# The minimum direct gap of HfTi3O8 (Cmmm) as a function of biaxial strain in the (010) plane

At which biaxial strain in the (010) plane does HfTi3O8 (Cmmm) reach a minimum direct gap of 1.949 eV, within 0.006 eV? We answer this with PBE calculations in CP2K. Any run has to use one of -1.5, -0.75, 0, +0.75 and +1.5 %.

We start at 0 % and obtain 2.007 eV.

Too high so far. To find the right direction, a second run at -1.5 % is made, giving 2.062 eV.

The linear estimate from the last two runs is about +1.58 %. At +1.5 %, the nearest setting available, the result is 1.945 eV.

Since this falls within the tolerance, no further run is needed.